Finding the biaxial strain in the (0001) plane that gives BaSr2Ti3O9 (P-3m1) a target volume per atom

The target here is a volume per atom of 12.15 Å³ for BaSr2Ti3O9 (P-3m1), accepted within 0.01 Å³. Runs at different values of the biaxial strain in the (0001) plane are calculated with PBEsol in VASP until one meets it. Only the settings -0.5, 0, +0.5 and +1 % can be computed.

The search starts at 0 %, where the result is 12.07 Å³. The next setting follows from the fact that stretching a crystal usually gives it more volume. Since the value so far is too low, the run is made at +0.5 %, and the result is 12.15 Å³. At +0.5 % the value is 12.15 Å³, which is within the tolerance. The search is complete after two runs.